We want the work function of YCoC2 (Amm2) to be 3.943 eV, within 0.008 eV. The question is which thickness of a film with (010) faces gives this. Calculations with r2SCAN in VASP answer it. Before these calculations, the structures had been relaxed with PBE. A calculation is possible at 4.5, 6.8, 9 and 11.3 Å, but at no other setting.

We start at 9 Å. The result is 4.072 eV. We are too high, but one run cannot show the way. The next run is at 4.5 Å. It gives 3.948 eV. This value is close enough to the target of 3.943 eV. The search stops here.